Dependence of the formation energy of PbO (Pbcm) on share of O replaced by S

The share of O replaced by S required for PbO (Pbcm) to have a formation energy of −0.81 eV/atom, within a tolerance of 0.03 eV/atom, is found through a series of rVV10 calculations in VASP 6.6.1. Calculations are available only at the settings 0, 25, 50, 75 and 100 %.

A first calculation at 75 % yields −0.74 eV/atom. As the value exceeds the target and the direction of change is not yet known, a further run at 100 % is made. It yields −0.69 eV/atom. A straight line through the last two runs reaches the target at about 40 %. The nearest available setting is 50 %, which gives −0.83 eV/atom. This value lies within the tolerance of the target, so the search stops here.

The runs are summarized below in the sequence in which they were made.

```
share replaced (%),formation energy (eV/atom)
75,-0.74
100,-0.69
50,-0.83
```